Memo: biaxial strain in the (001) plane needed to reach a target strain normal to the plane for Al3GaBi4 (P-43m)

The task is to locate the biaxial strain in the (001) plane at which Al3GaBi4 (P-43m) reaches a strain normal to the plane of 0.677 %, with a tolerance of 0.100 %. Calculations were done with PBEsol in GPAW. Only the following settings can be checked: -1, -0.5, +0.5 and +1 %.

Starting at +1 % yields -1.085 %.
At this stage the value is too low. Given that a crystal that is stretched in a plane usually gets thinner across it, -0.5 % is the setting to try. It returns 0.610 %.
With 0.610 % at -0.5 %, the target is reached in two runs.